This search looked for a crystal among 10 films with (0001) faces whose surface energy was 2.148 J/m² to within 0.080 J/m². Each candidate was calculated separately with MEAM in LAMMPS 22 Jul 2025.

Values of mean nearest-neighbour distance for each candidate, taken from earlier calculations, were as follows.

| candidate | crystal structure | film | mean nearest-neighbour distance (Å) |
|---|---|---|---|
| TiPd3(0001) | P6_3/mmc | 11.3 Å | 2.74 |
| FeCo2(0001) | CdI2 type | 18.5 Å | 2.49 |
| Cu(0001) | hcp | 16.5 Å | 2.53 |
| Co(0001) | P6_3/mmc | 6.0 Å | 2.46 |
| Ti(0001) | hcp | 18.3 Å | 2.90 |
| Pb(0001) | hcp | 17.5 Å | 3.44 |
| LiMg2(0001) | P6_3/mmc | 7.6 Å | 3.04 |
| Li(0001) | R-3m | 5.0 Å | 2.94 |
| Fe2Ni(0001) | CdI2 type | 7.2 Å | 2.40 |
| Fe4CoNi2(0001) | R-3m | 5.7 Å | 2.38 |

Among films with (0001) faces, a larger mean nearest-neighbour distance had mostly gone with a lower surface energy in earlier results, and the choice was guided by this.

The first candidate was TiPd3(0001), with a surface energy of 2.020 J/m². Since the last result fell short of the target, Cu(0001) was tried next, as its mean nearest-neighbour distance of 2.53 Å was smaller. It gave 1.152 J/m². The result for Cu(0001) did not follow the rule of thumb and moved away from the target. Mean nearest-neighbour distance was evidently not all that mattered, and further candidates were calculated. Being too low, the value called for a crystal with a smaller mean nearest-neighbour distance. Fe2Ni(0001), at 2.40 Å, was chosen and gave 2.298 J/m². To bring the value down toward the target, Co(0001) was taken next for its larger mean nearest-neighbour distance of 2.46 Å. The result was 2.100 J/m². The tolerance was met with this crystal, and the search ended.